The aim of this search is the strain along [111] under uniaxial stress that brings the density of HfN (rock salt) to 14.458 g/cm³ within 0.006 g/cm³. All runs use LDA in ABINIT 10.8.3. I have set up calculations at -0.8, 0, +0.8 and +1.6 % only. Settings between these values are not possible.

My first calculation was at 0 %. The result is 14.538 g/cm³. The value so far was too high. Since stretching a crystal usually lowers its density, I moved to +1.6 %, on the side this points to, and obtained 14.456 g/cm³. That is close enough to the target of 14.458 g/cm³, and the search ends here.